At which biaxial strain in the (001) plane does the minimum direct gap of CsKY2Cd2N4 (I-42m) reach 1.48 eV, to within 0.01 eV? Calculations with r2SCAN+rVV10 in VASP 6.6.1 answer this. Crystal structures were relaxed with PBEsol before these calculations. The choice is restricted to -1.6, -0.8, 0, +0.8 and +1.6 %.

The search begins at 0 %, which gives 1.39 eV. That is too low, and one run does not show which way to go. A second run at +1.6 % gives 1.30 eV. Drawing a straight line through the last two results puts the target near -1.60 %. At -1.6 %, the nearest available, the value is 1.47 eV. That is within the tolerance, so the search ends here.